### A crystal with the wanted minimum direct gap among crystals of space group R-3

Which of these 12 crystals of space group R-3 has a minimum direct gap of 3.823 eV, within 0.100 eV? The minimum direct gap is calculated with HSE06 in VASP, one candidate at a time. These calculations start from structures that were relaxed with PBEsol beforehand. The mean atomic mass is already known for every candidate and is listed below.

| candidate | mean atomic mass (u) |
|---|---|
| MgTiO3 | 24.0 |
| Na2MgC2O6 | 17.3 |
| ScGaO3 | 32.5 |
| CsAsF6 | 40.2 |
| LiSbO3 | 35.3 |
| MgCdC2O6 | 25.7 |
| ScAlBi2O6 | 58.6 |
| Li8ZrO6 | 16.2 |
| LiNbCl6 | 39.1 |
| In6WO12 | 56.0 |
| TlAgGe2O6 | 55.4 |
| Li8CeO6 | 19.4 |

Since earlier results for crystals of space group R-3 show a higher mean atomic mass mostly going with a smaller minimum direct gap, the search follows that pattern when choosing candidates.

The first candidate is LiSbO3, with a minimum direct gap of 4.875 eV.

Too high. We move to a higher mean atomic mass and try CsAsF6 (40.2 u), which gives 7.855 eV.

With CsAsF6, the result moved away from the target instead of toward it. The mean atomic mass isn't all that counts, so we go on with the search. Since that is too high, we pick ScAlBi2O6, whose mean atomic mass is higher at 58.6 u. Its result is 3.904 eV.

This is the crystal the search was after, found after three runs.